## Search over pressure for the target mean nearest-neighbour distance of Ni2Ge (P6_3/mmc)

At which pressure does the mean nearest-neighbour distance of Ni2Ge (P6_3/mmc) reach 2.333 Å, within 0.002 Å? We answer this with PBEsol calculations in VASP. Only the settings 0, 3, 6 and 9 GPa are available for runs.

At 0 GPa, the first calculation yields 2.365 Å.

The value so far is too high. Since pressure usually brings the atoms closer together, the search moves to 6 GPa, which gives 2.343 Å.

From a linear estimate on the last two points, the target lies at about 8.7 GPa. The run at the nearest setting, 9 GPa, gives 2.333 Å.

With the result inside the tolerance around the target of 2.333 Å, the search finishes after three runs.